The task is to find the biaxial strain in the (0001) plane that brings the band gap of Sn4Se3S5 (P3m1) to 0.32 eV. A deviation of up to 0.01 eV is accepted. We use PBE+D3(BJ) in VASP 6.6.1. We can compute results at -1.5, -1, -0.5 and 0 %, and at no other setting.

The search begins at -0.5 %, with a result of 0.28 eV. The result falls short of the target. We need a second point to find the direction. At 0 % we get 0.32 eV. The value falls within the tolerance. The search took two runs in all.